Among 12 crystals that contain niobium, we seek one with a minimum direct gap of 4.2 eV within 0.1 eV. The calculations use rev-vdW-DF2 as implemented in VASP, one candidate at a time. Known values of the formation energy, from earlier calculations, are listed for each candidate in the table.

```
candidate	structure	formation energy (eV/atom)
ScNbPb2O6	Pmm2	-2.505
NbInF8	Amm2	-2.885
NbPb3PO8	R3m	-2.036
NbReW2Se8	Pmm2	-0.615
NbTl3P2Cl2	Fmm2	-0.443
ScNbF8	Amm2	-3.471
NbSn2SbO6	Amm2	-1.830
LaNbPb2O6	Pmm2	-2.378
NbBO4	Cmmm	-2.079
NbInPb2O6	Pmm2	-1.968
NbAlF8	Amm2	-3.270
NbReW2Te8	Pmm2	-0.149
```

In earlier results for crystals that contain niobium, a higher formation energy usually accompanies a smaller minimum direct gap. Candidates are chosen with this in mind. NbReW2Se8 is calculated first. The result is 1.0 eV. The result undershoots. A lower formation energy should help, so we take NbAlF8 (-3.270 eV/atom). It returns 4.2 eV. The search is complete after two runs, as this crystal meets the target within the tolerance.